### Determination of the biaxial strain in the (001) plane required for a target strain normal to the plane in MnFe2Ni5Pd4 (Pmm2)

The strain normal to the plane of MnFe2Ni5Pd4 (Pmm2) was calculated with the unnamed plane-wave code at the PBEsol level for several values of the biaxial strain in the (001) plane, until a value of −1.0 % was reached within 0.2 %. Only the settings -2, -1, +1 and +2 % could be sampled in the calculations.

The search was started at +2 %, where −2.3 % was found. The value obtained so far was too low. Since a crystal that is stretched in a plane usually gets thinner across it, the search moved to +1 %, which gave −1.1 %. With this value, the target is reproduced within the tolerance, and the search was terminated.